**Adjusting pressure to reach a set mean nearest-neighbour distance for Na2LiAg2F5 (Imm2)**

Runs with PET-OMat-S in UPET are used to locate the pressure at which the mean nearest-neighbour distance of Na2LiAg2F5 (Imm2) equals 2.225 Å, within 0.007 Å. Available settings for the runs: 0, 3, 6, 9 and 12 GPa. No other values can be run.

At 6 GPa the first run gives 2.206 Å. The value is too low. Pressure usually brings the atoms closer together, so the search moves to 0 GPa, which gives 2.283 Å.

Since the target falls between the results at 0 GPa and 6 GPa, the next run is at 3 GPa. It gives 2.241 Å. Search ended without a match. The results for 3 GPa and 6 GPa, which are neighbouring settings, lie on either side of 2.225 Å, both outside tolerance. 3 GPa is closest at 2.241 Å. Interpolated setting for the target: about 4.4 GPa.